Search over biaxial strain in the (001) plane for a wanted minimum direct gap of AlInAsP (Pmm2)

The biaxial strain in the (001) plane at which the minimum direct gap of AlInAsP (Pmm2) reaches 0.855 eV, within 0.005 eV, was determined by calculations with PBE in VASP 6.6.1. No runs can be made at settings other than -1.2, 0, +1.2 and +2.4 %.

At 0 %, the first run gave 0.886 eV.

Too high a value was obtained, and one run does not show which way to go. A second run at -1.2 % gave 0.911 eV.

From a straight line through the last two runs, the target is expected at about +1.5 %. The closest available setting is +1.2 %, and it gave 0.855 eV.

This lies within the tolerance, and the search was stopped after three runs.